I want to find the biaxial strain in the (0001) plane at which ZnBeTeSe (P3m1) has a density of 5.331 g/cm³, within 0.010 g/cm³. For this, I run LDA calculations in GPAW 26.7.0. I can run the calculations only at the following settings: -1.5, -0.75, 0, +0.75 and +1.5 %.

The first run, at 0 %, gives 5.452 g/cm³. So far the value is too high. It is known that stretching a crystal usually lowers its density. I therefore choose +0.75 % as the next setting and obtain 5.389 g/cm³.

The linear estimate from the last two runs is about +1.44 %. The closest setting is +1.5 %. It gives 5.327 g/cm³. That meets the target of 5.331 g/cm³ within the tolerance, and the search ends after three runs.

All runs described so far are summarized below in the order in which I carried them out.

```
strain (%)  density (g/cm³)
0                     5.452
0.75                  5.389
1.5                   5.327
```